### Which share of P replaced by N gives GaAlP2 (P-4m2) the wanted lattice parameter a

The lattice parameter a of GaAlP2 (P-4m2) was to be brought to 3.1391 Å, within 0.0400 Å, by choosing the share of P replaced by N. Each run used PET-OMat-S in UPET. Runs were possible only at 0, 25, 50, 75 and 100 %.

At 25 %, the first run gave 3.7192 Å.

Since the result was too high and the direction was not yet known, a run at 75 % was added. It returned 3.3725 Å.

The last step went the right way but not far enough, so the next run was at 100 %. It gave 3.1660 Å.

This was close enough to 3.1391 Å to end the search. In total it took three runs.

All runs described above are listed below in the order in which they were made.

```
share replaced (%)   a (Å)
25                  3.7192
75                  3.3725
100                 3.1660
```